The question is this. At what share of Sb replaced by Bi does the lattice parameter b of Li3Sb (Fm-3m) reach 4.80 Å, within 0.01 Å? We answer it with PBE calculations in CP2K 2026.2. Bear in mind that the runs are limited to 0, 33.3, 66.7 and 100 %.

At 33.3 %, the starting point, the value is 4.71 Å. That is too low. A second point is needed to see the trend. At 100 % the value is 4.80 Å. That lies within the tolerance. The search is complete after two runs.